The question here is at which pressure the volume per atom of AlCu2Ag (R-3m) reaches 14.23 Å³, within 0.10 Å³. We answer it with EAM calculations in LAMMPS. We can run the calculation at 0, 4, 8 and 16 GPa, and at no other setting.

A first run at 0 GPa yields 14.61 Å³. The result so far is too high, and pressure lowers the volume per atom. On that basis the search continues with 8 GPa, which returns 13.55 Å³.

From the last two runs, a linear estimate gives about 2.9 GPa. At 4 GPa, the nearest available setting, the result is 14.02 Å³. Neither 0 GPa nor 4 GPa gives a result within the tolerance, although the target of 14.23 Å³ lies between them and they are adjacent among the available settings. The closer of the two is 4 GPa, with 14.02 Å³. Drawing a straight line between their results gives an estimate of about 2.6 GPa for the target.